**Matching a target formation energy across crystals that contain zinc**

Which of 13 crystals that contain zinc reaches a formation energy of -1.609 eV/atom, within 0.080 eV/atom? We answer this with LDA in VASP, calculating one candidate at a time.

The following table lists the mean nearest-neighbour distance for each candidate, taken from earlier calculations.

| candidate | structure | mean nearest-neighbour distance (Å) |
|---|---|---|
| MgZnO2 | P-4m2 | 1.95 |
| MgZn2S3 | Imm2 | 2.32 |
| MgSc2ZnAl2O8 | Imm2 | 1.94 |
| Zn5HgTe6 | P3m1 | 2.61 |
| Zn5CdTe2Se3S | Cm | 2.43 |
| MgZn4SeS4 | R3m | 2.32 |
| Mg3ZnTe4 | P-43m | 2.68 |
| Mg3Zn5Te2Se6 | P1 | 2.47 |
| Zn2Cd2TeSe3 | R3m | 2.51 |
| NbZn3 | Cu3Au type | 2.72 |
| Hf4ZnPt | C2/m | 2.82 |
| GdZn | CsCl type | 3.02 |
| Zn6WO8 | Fm-3m | 2.07 |

For crystals that contain zinc, earlier results link a larger mean nearest-neighbour distance to a higher formation energy in most cases, and the choice of the next candidate follows this trend.

The search begins with MgZnO2, which gives -2.341 eV/atom. Too low, so we choose MgZn2S3, whose mean nearest-neighbour distance is larger at 2.32 Å. Its result is -1.091 eV/atom. A linear estimate through the last two results gives a mean nearest-neighbour distance of about 2.17 Å for the target. Zn6WO8, at 2.07 Å, comes closest among those left and yields -1.571 eV/atom. The result falls within the tolerance of the target, so this crystal is the one sought, found after three runs.